Calculations with LDA in GPAW determine the biaxial strain in the (10-10) plane at which the volume per atom of Zr2HfS6 (P-3m1) comes to 17.56 Å³, within 0.04 Å³. Runs are available only at -3.6, -2.4, -1.2 and 0 %.

At 0 %, the first result is 17.86 Å³. So far the value was too high. The next setting, −1.2 %, lies on the side indicated by the fact that stretching a crystal usually gives it more volume. Its result was 17.56 Å³. This meets the target of 17.56 Å³ within the tolerance, and the search stops after two runs.